Which of 12 crystals of space group Cm that contain phosphorus had a mean nearest-neighbour distance of 3.03 Å, within 0.02 Å? To find out, we calculated the mean nearest-neighbour distance of one candidate at a time, using PET-OMat-S in UPET. The table below lists the mean atomic mass of each candidate, which was already known before the search.

```
candidate    mean atomic mass (u)
AlIn4SbAs5P                  84.5
AlIn3As2P2                   72.9
GaIn3As2P2                   78.2
ScAlInBP4                    40.2
Al5In3P4N4                   41.2
Al4InAs2P3                   46.6
Cs4Sb3As2P                  107.8
Al2B3P2N3                    19.0
Al2In2BP5                    44.9
TaNb2AsP2                    83.9
Ga4Sb2AsP                    78.5
Al5SbAs3P                    51.2
```

From earlier results we knew that, for crystals of space group Cm that contain phosphorus, the mean nearest-neighbour distance mostly rose with the mean atomic mass. So when we needed a larger mean nearest-neighbour distance, we looked at candidates with a higher mean atomic mass.

The first candidate was Ga4Sb2AsP, and its mean nearest-neighbour distance came out as 2.50 Å.

Too low. We moved to a crystal with a higher mean atomic mass and chose Cs4Sb3As2P, at 107.8 u. Its result was 3.03 Å.

Since this matched the target of 3.03 Å closely enough, we had found the crystal we wanted.